For SiO2 (rutile), the biaxial strain in the (001) plane was sought at which the phonon-limited electron mobility at 300 K equalled 354.98 cm²/(V s) to within 4.00 cm²/(V s). All runs used PBEsol in Quantum ESPRESSO. The mobility also draws on other calculations: HSE06 bands from VASP, and GGA electron–phonon couplings from Quantum ESPRESSO. Runs were possible only at 0, +0.8, +1.6 and +2.4 %.

The search started at 0 %, which gave 373.58 cm²/(V s). The initial setting was at one end of the range, and the result was too high. All remaining candidates lay on one side of it. The next run used +0.8 % and gave 357.09 cm²/(V s). That value lay within the tolerance, and the search was closed.